The task is to find a density of states near the Fermi level of 0.79 states/eV per atom, within 0.03 states/eV per atom, among 9 crystals of space group P-3m1. Candidates are calculated one at a time using LDA in CP2K 2026.2. Structures used here come from earlier relaxations with rVV10. The following table gives the known mean atomic mass for all candidates.

```
candidate,mean atomic mass (u)
Al2Ge2S5,40
Al2Ge2Se5,66
V2Pb2Te5,128
Ga2CuS4,47
Ga2CoS4,47
V2Ge2Te5,98
V2Sn2Te5,109
MnGa2S4,46
CrTe2,102
```

In earlier results for crystals of space group P-3m1, the mean atomic mass and the density of states near the Fermi level mostly rose together, with a higher mean atomic mass matching a higher density of states near the Fermi level. This informs which candidate comes next.

The first candidate is Ga2CoS4, and its density of states near the Fermi level comes out as 0.24 states/eV per atom. To raise the value, the next candidate has a higher mean atomic mass. This is CrTe2 at 102 u, giving 0.54 states/eV per atom. Since the value is below the target, we turn to V2Pb2Te5, with a higher mean atomic mass of 128 u. It returns 0.83 states/eV per atom. Too high. The next choice is V2Sn2Te5, whose mean atomic mass of 109 u is lower, and its result is 0.81 states/eV per atom. That meets the target of 0.79 states/eV per atom within the tolerance. The search ends here, after four runs.